## Screening crystals that contain silver for a target density

The task is to identify, among 14 crystals that contain silver, one with a density of 3.534 g/cm³ within 0.300 g/cm³. Calculations with PET-MAD-S 1.6 in UPET 0.3.1 are carried out for one candidate at a time.

Each candidate's mean atomic mass, known beforehand, is given in the following table.

```
candidate           mean atomic mass (u)
CaZrAg2Pb2 (P-62m)                   127
AlAgS2 (Pm)                           50
AlCd2AgSe4 (I-42m)                    84
Ag3Au (P6_3/mmc)                     130
InAg (R-3m)                          111
ScCdAg2 (Heusler)                     93
AlCu2Ag (Imm2)                        65
BaAgRhAs2 (I-4m2)                    100
Cu2AgPSe4 (I-42m)                     73
GaAgO2 (R-3m)                         52
AgSb (WC type)                       115
Li4AgBr2Cl3 (Immm)                    40
InCuAgAu (P4/mmm)                    121
AlGaAg2Te4 (P3m1)                    103
```

The choice among the candidates draws on earlier results for crystals that contain silver, in which those with a higher mean atomic mass mostly also have a higher density. The search started from Cu2AgPSe4, for which the calculated density is 5.540 g/cm³. Since the value exceeds the target, the next candidate was chosen with a lower mean atomic mass. This is AlAgS2, at 50 u, and the result was 4.210 g/cm³. Because the result is too high, a candidate with a lower mean atomic mass followed, namely Li4AgBr2Cl3 with 40 u. The calculated value is 3.430 g/cm³. The result matches the target of 3.534 g/cm³, so this is the crystal that was looked for.